### Which of the crystals of space group C2/m meets a target density?

From a pool of 10 crystals of space group C2/m, one candidate at a time is calculated with MACE-MPA-0 in MACE, with the goal of finding a density of 7.410 g/cm³ to within 0.100 g/cm³.

Each candidate is listed below together with its mean atomic mass, which is known beforehand.

```
candidate	mean atomic mass (u)
Zn6HgO7	50.35
Hf3SiO8	57.63
La4CuPdO8	60.97
CdPb4Te5	157.92
YAlSi2O7	25.82
Ta6WB7	96.09
Ti3Pb2O8	52.77
SnPb3Te2Se2	144.18
YScN2	40.47
Nb4VCr2N7	44.61
```

Previous results for crystals of space group C2/m reveal a positive correlation: those with a higher mean atomic mass mostly exhibit a higher density. This informs the order of evaluation. The search starts with Nb4VCr2N7, yielding 7.270 g/cm³. The result is below the target, so Zn6HgO7, with a higher mean atomic mass of 50.35 u, is calculated next and gives 7.401 g/cm³. The result agrees with 7.410 g/cm³ within the tolerance, so this crystal is the one sought.